## Finding the pressure that gives Sr2ZrTiO6 (I4/m) a chosen mean nearest-neighbour distance

For Sr2ZrTiO6 (I4/m), a mean nearest-neighbour distance of 2.0931 Å is targeted, with a tolerance of 0.0020 Å. The pressure is varied, and each setting is calculated with rigid-ion Morse in LAMMPS 22 Jul 2025. The calculations are available only at the following settings: 0, 2, 4, 6 and 8 GPa.

The search begins at 0 GPa, which gives 2.1237 Å. The last result was too high. The correction follows from the fact that pressure usually brings the atoms closer together. The next run was made at 4 GPa. This gave 2.1033 Å.

A linear estimate from the last two results points to about 6.0 GPa. The run at 6 GPa, the closest available setting, gives 2.0942 Å. The target was 2.0931 Å, and this result lies within the tolerance. The search therefore ends.

The table that follows records each run in the sequence in which it was performed.

```
pressure (GPa),mean nearest-neighbour distance (Å)
0,2.1237
4,2.1033
6,2.0942
```